The target is a maximum zone-centre phonon frequency without LO shift of 2315.3 cm⁻¹, within 20.0 cm⁻¹. There are 10 crystals of two elements to choose from. Candidates are calculated one by one, using CHGNet 0.3.0+D3(BJ) in the chgnet package.

The mean atomic mass is already available for all candidates. The table gives it.

| candidate | mean atomic mass (u) |
|---|---|
| HfS2 (CdI2 type) | 80.87 |
| CO2 (Pbcn) | 14.67 |
| GaSe (P-6m2) | 74.35 |
| TiS3 (P2_1/m) | 36.01 |
| Bi2O3 (Fd-3m) | 93.19 |
| K3P (P6_3/mmc) | 37.07 |
| CdTe (zinc blende) | 120.00 |
| InF3 (ReO3 type) | 42.95 |
| HfSe2 (CdI2 type) | 112.14 |
| As2O3 (Fd-3m) | 39.57 |

The choice is guided by earlier results. In crystals of two elements, the mean atomic mass and the maximum zone-centre phonon frequency without LO shift mostly move in opposite directions. A higher mean atomic mass points to a lower maximum zone-centre phonon frequency without LO shift.

The first calculation is for As2O3. It gives a maximum zone-centre phonon frequency without LO shift of 574.9 cm⁻¹. The value falls short. So the search moves to a lower mean atomic mass. Next is CO2, with 14.67 u. It yields 2320.2 cm⁻¹. The value lies within the tolerance. The crystal we wanted has been found.